MgP4 (P2_1/c): tuning the onset of strong absorption through the share of P replaced by As

For MgP4 (P2_1/c), the onset of strong absorption depends on the share of P replaced by As. The aim is an onset of strong absorption of 1.857 eV, within 0.040 eV. We calculate it with SCAN+rVV10 in VASP 6.6.1. The crystal structures had been relaxed beforehand with HSE06. Only the settings 0, 12.5, 50, 75 and 100 % can be computed. Values between them are not available.

We begin at 50 %. The result is 2.114 eV. This is too high. One run does not show which way to go. A second run is therefore made at 0 %. It gives 2.557 eV. Drawing a straight line through the last two points, we expect the target near 79 %. The run at 75 %, the nearest setting, gives 1.957 eV. Progress was made, but not enough. Moving further, to 100 %, we obtain 1.833 eV. This meets the target. At 100 %, the value is 1.833 eV, close enough to 1.857 eV. The search took four runs.

For reference, the runs are listed below in the order in which they were made.

| share replaced (%) | onset of absorption above 10 per μm (eV) |
|---|---|
| 50 | 2.114 |
| 0 | 2.557 |
| 75 | 1.957 |
| 100 | 1.833 |